Among 10 crystals that contain mercury, the one with an effective electron mass of 0.052 mₑ, within 0.010 mₑ, is sought. The effective electron mass is calculated for one candidate at a time, with LDA in VASP.

Values of band gap from earlier calculations are available for all candidates. They are shown here.

| candidate | structure | band gap (eV) |
|---|---|---|
| Zn5HgS6 | P3m1 | 0.9 |
| Mg4CdHgO6 | P2/m | 1.2 |
| Mg3Cd4HgS8 | Pm | 1.2 |
| HgPbS2 | R3m | 0.6 |
| ZnHgF4 | Cmmm | 1.1 |
| MgZn3HgS5 | R3m | 0.9 |
| Mg3BeHg3S7 | R3m | 0.5 |
| Mg3Cd4HgTe8 | Pm | 0.8 |
| CdHgC2N4 | R-3m | 1.3 |
| MgCd2HgTe4 | Pm | 0.5 |

It has been found for crystals that contain mercury that, where the band gap is larger, the effective electron mass is mostly larger as well. This guides the search. First, CdHgC2N4 is calculated. The result is 0.643 mₑ. The value is too high. The next candidate, MgCd2HgTe4, has a smaller band gap (0.5 eV). For it, 0.048 mₑ is obtained. The target of 0.052 mₑ is met by this crystal. The search stops here.